Setting the strain along [111] under uniaxial stress to reach a target mean nearest-neighbour distance in IrSb3 (Im-3)

The aim was a mean nearest-neighbour distance of 2.6167 Å for IrSb3 (Im-3), within 0.0007 Å, by varying the strain along [111] under uniaxial stress. Calculations used AM05 in VASP. Only -2.4, -1.6, -0.8 and 0 % are available as settings for the runs.

The run at -0.8 % gives 2.6120 Å.

It is known that stretching a crystal usually moves its atoms apart. The result so far was too low, so the next setting was 0 %. This gave 2.6171 Å.

This is within the tolerance, and the search ends.

From interpolation between the runs, we estimate that 2.6167 Å is met exactly at about -0.063 %.